You wanted to know at which biaxial strain in the (001) plane CoNiPt2 (Pmmm) has a mean nearest-neighbour distance of 2.6103 Å, to within 0.0030 Å. I ran SevenNet-l3i5 in SevenNet 0.13.0 at several settings to find out. The setup allows runs at -4.5, -3, -1.5 and 0 %, but not at any other setting.

Starting at 0 %, the calculation gave 2.6513 Å. With the current value too high, and given that stretching a crystal usually moves its atoms apart, the sensible next step was -3 %. It produced 2.6104 Å. That was close enough, so the search ended after two runs.